This study addressed the pressure required for a minimum direct gap of 1.94 eV in RbPbI2Br (Pmmm), within 0.01 eV. The minimum direct gap was calculated with LDA using VASP 6.6.1. Only the settings 0, 2, 4 and 8 GPa were available for the calculations.

We started at 8 GPa and obtained 1.29 eV.

Since the opening run at an outermost setting fell short of the target, the search continued on the one remaining side, with 2 GPa, which yielded 1.91 eV.

Continuing in the same direction beyond the last setting, a run at 0 GPa gave 1.94 eV.

This value fell within the tolerance, so the search was concluded after three runs.

Each run reported above appears in the table below, listed in the order in which it was made.

| pressure (GPa) | minimum direct gap (eV) |
|---|---|
| 8 | 1.29 |
| 2 | 1.91 |
| 0 | 1.94 |